At what biaxial strain in the (001) plane does the density of PaIr3 (Cu3Au type) reach 20.53 g/cm³, to within 0.05 g/cm³? We answer this with calculations using r2SCAN in the unnamed code. Runs are available at -2.4, -1.2, 0, +1.2 and +2.4 % only, so the answer must be sought among these settings.

The opening run is made at +2.4 %, and it returns 19.47 g/cm³. As the current value is too low and stretching a crystal usually lowers its density, the search moves to 0 %. This gives 19.99 g/cm³.

From a linear estimate, about -2.5 % should hit the target. The closest available setting is -2.4 %, and its result is 20.55 g/cm³. The target is reached at -2.4 %, where the value is 20.55 g/cm³, after three runs.